### Setting the maximum zone-centre phonon frequency without LO shift of CaO (rock salt) by varying the biaxial strain in the (111) plane

The task is to find the biaxial strain in the (111) plane that brings the maximum zone-centre phonon frequency without LO shift of CaO (rock salt) to 281.38 cm⁻¹, within 2.00 cm⁻¹. Each run is a calculation with PBEsol in the unnamed plane-wave code. Calculations are available only at the following settings: -1.6, -0.8, 0, +0.8 and +1.6 %.

We begin at 0 %. The result is 273.31 cm⁻¹.

The value is too low, but one run gives no direction. A further run at +0.8 % is needed. It yields 265.28 cm⁻¹.

A straight line through the last two runs reaches the target at about −0.80 %. The nearest available setting is −0.8 %. It gives 282.27 cm⁻¹.

The result is close enough to 281.38 cm⁻¹. The search is complete after three runs.